Problem: which of 10 gallium-doped crystals has a substitution energy of 2.9 eV within 0.2 eV? The substitution energy is calculated one candidate at a time with PET-OMat-S in UPET 0.3.1. For each candidate, the change in volume per atom is available from earlier calculations. The values are these:

| candidate | crystal structure | defect | change in volume (%) |
|---|---|---|---|
| ScAlO3 | R32 | Ga-doped, cell of 40 atoms | 0.846 |
| La2FeCoSi2 | P-4m2 | Ga-doped, cell of 24 atoms | 1.317 |
| Si3Ge2SnN8 | C2 | Ga-doped, cell of 28 atoms | 2.340 |
| CdPtF6 | R-3 | Ga-doped, cell of 32 atoms | -2.363 |
| SiGe4 | R-3m | Ga-doped, cell of 30 atoms | 0.006 |
| SiGe4Sn3 | P-43m | Ga-doped, cell of 32 atoms | 0.416 |
| LaTi2TaO8 | I-4m2 | Ga-doped, cell of 36 atoms | -0.161 |
| ZrSiO4 | I4_1/amd | Ga-doped, cell of 36 atoms | 2.096 |
| Zn2HgTe2Se | Cm | Ga-doped, +4.5% biaxial strain in the (10-10) plane, cell of 24 atoms | -0.520 |
| CdPt3 | Cu3Au type | Ga-doped, cell of 32 atoms | -0.870 |

Rule from earlier results, limited to gallium-doped crystals: a larger change in volume per atom mostly goes with a higher substitution energy. This rule guides the choice. The first candidate is Ga-doped ZrSiO4, with a substitution energy of 5.3 eV. Too high. Next: Ga-doped ScAlO3, with a smaller change in volume per atom (0.846 %). Result: 2.9 eV. With this result the crystal matches the target of 2.9 eV within the tolerance, and the search stops.